Adjusting the share of Na replaced by Rb to obtain the required mean nearest-neighbour distance in NaF (rock salt)

For NaF (rock salt), the share of Na replaced by Rb is sought at which the mean nearest-neighbour distance equals 2.5493 Å within 0.0200 Å. The search uses AM05 as implemented in SIESTA. The set of permitted settings is limited to 0, 25, 50, 75 and 100 %, and any run must use one of these.

A first calculation at 50 % returns 2.6510 Å.

Too high so far. A second run, needed to establish the direction, is made at 75 % and returns 2.7450 Å.

On a linear estimate from the two most recent runs, the target lies near 23 %. A run at 25 %, the nearest available setting, gives 2.5359 Å.

The result is within tolerance, which concludes the search.